Calculations with PBE+D3(BJ) in VASP are used to find a pressure for ZrHfGe2O8 (Pmm2). At that setting, the lattice parameter b should equal 3.4726 Å within 0.0030 Å. Calculations are available only at the following settings: 0, 2, 4 and 8 GPa.

We begin at 0 GPa. The result is 3.5078 Å.

The current value is too high. We recall that pressure usually shortens the lattice parameters. This points to 4 GPa as the next setting, and the calculation gives 3.4728 Å. The target of 3.4726 Å is thus met. The search required two runs.